### Adjusting the strain along [100] under uniaxial stress to obtain the required mean nearest-neighbour distance in In3Cu4Sn (Pmm2)

This section determines, by PET-OMat-S calculations in UPET 0.3.1, the strain along [100] under uniaxial stress that brings the mean nearest-neighbour distance of In3Cu4Sn (Pmm2) to 2.624 Å with a tolerance of 0.001 Å. Only the settings -2, -1, 0, +1 and +2 % are available for these runs.

At 0 %, the starting point, the result is 2.630 Å.

The value is too high. With only one point there is no indication of direction, so a second run follows at −1 %, giving 2.635 Å.

A straight line through the last two runs reaches the target at about +1.2 %. The nearest available setting is +1 %, which gives 2.625 Å.

This is within tolerance of the target, so the search ends here.